The aim is to find, among 13 crystals that contain tellurium, one with a band gap of 2.0 eV, give or take 0.1 eV. Candidates are calculated one by one with LAK in VASP 6.6.1. For the record, HSE06 was used to relax the crystal structures before these values were calculated.

The table below gives the known mean atomic mass of each candidate.

```
candidate	mean atomic mass (u)
Lu2SnTe (I-42d)	149
Cd4Te3Se (Cm)	114
Lu4GeSnTe2 (I-4)	143
MgHg2PbTe4 (R3m)	143
ZnAlSbTe (R3m)	85
Cd4TeSeS2 (Cm)	90
Cd4HgTe4Se (R3m)	124
AgTeCN (R3m)	65
Lu2GeTe (I-42d)	138
ZnCd4Te4Se (R3m)	110
BeHg2PbTe4 (R3m)	141
ZnHg2PbTe4 (R3m)	148
Cd4Te2SeS (Cm)	102
```

In earlier results for crystals that contain tellurium, a smaller band gap mostly came with a higher mean atomic mass, so the mean atomic mass serves as a guide.

1. The first candidate is Lu2SnTe, with a band gap of 0.6 eV.
2. Since the value falls short, we turn to AgTeCN, with a lower mean atomic mass of 65 u. The result is 2.0 eV.

That matches 2.0 eV closely enough, so this crystal is the one.